The volume per atom of Sc2Ga5InN8 (P-42m) should come to 12.503 Å³, within 0.005 Å³. The question is which strain along [001] under uniaxial stress achieves this. Runs with PBEsol in the unnamed code are used to find out. Only -2, -1, 0, +1 and +2 % can be used. Other settings are not available for runs.

First run: at +2 %, the value is 12.584 Å³. The value so far is too high. It is known that stretching a crystal usually gives it more volume. The next setting is therefore 0 %. It gives 12.528 Å³. A linear estimate from the last two runs points to about −0.9 %. The closest setting that can be used is −1 %. The result there is 12.501 Å³. The target is met. The search ends here, after three runs.

The table lists all runs described above. They appear in the order they were made.

```json
[
  {"strain (%)": 2, "volume per atom (Å³)": 12.584},
  {"strain (%)": 0, "volume per atom (Å³)": 12.528},
  {"strain (%)": -1, "volume per atom (Å³)": 12.501}
]
```